Using rev-vdW-DF2 in CP2K, calculate the density of 15 crystals that contain thallium one by one until one comes to 6.21 g/cm³ within 0.20 g/cm³.

The mean atomic mass of each candidate is already known:

<table>
<tr><th>candidate</th><th>mean atomic mass (u)</th></tr>
<tr><td>Tl2SnAs2S6 (P-3)</td><td>79</td></tr>
<tr><td>Rb2ScTlCl6 (P4/mmm)</td><td>63</td></tr>
<tr><td>CsRbTlBiCl6 (F-43m)</td><td>84</td></tr>
<tr><td>AlTlSe2 (I4/mcm)</td><td>97</td></tr>
<tr><td>K2TlWF6 (Fm-3m)</td><td>58</td></tr>
<tr><td>Rb2TlWF6 (Fm-3m)</td><td>67</td></tr>
<tr><td>Rb2LuTlCl6 (P4/mmm)</td><td>76</td></tr>
<tr><td>TlSbSe2 (R-3m)</td><td>121</td></tr>
<tr><td>CsRbTlSbCl6 (F-43m)</td><td>76</td></tr>
<tr><td>ScTlSe2 (R-3m)</td><td>102</td></tr>
<tr><td>Cs2ScTlCl6 (P4/mmm)</td><td>73</td></tr>
<tr><td>La3TlC (Pm-3m)</td><td>127</td></tr>
<tr><td>Sc3TlC (Pm-3m)</td><td>70</td></tr>
<tr><td>LuTlS2 (R-3m)</td><td>111</td></tr>
<tr><td>TlSe (I4/mcm)</td><td>142</td></tr>
</table>

In earlier results for crystals that contain thallium, a higher density was mostly found together with a higher mean atomic mass. This steers the choice.

The first crystal calculated is CsRbTlBiCl6, giving 3.76 g/cm³. Too low, so next a crystal with a higher mean atomic mass: TlSbSe2 (mean atomic mass 121 u), which gives 6.89 g/cm³. The last two results, joined by a straight line, meet the target at a mean atomic mass of about 113 u. Of the remaining crystals, LuTlS2 (111 u) is closest. It gives 7.41 g/cm³. The result for LuTlS2 moved away from the target, against the rule of thumb, so mean atomic mass is not all that counts. Carrying on. Since the last result is too high, tried AlTlSe2 (a lower mean atomic mass, 97 u) and got 6.07 g/cm³. Match found: this is the crystal that was looked for. Search closed.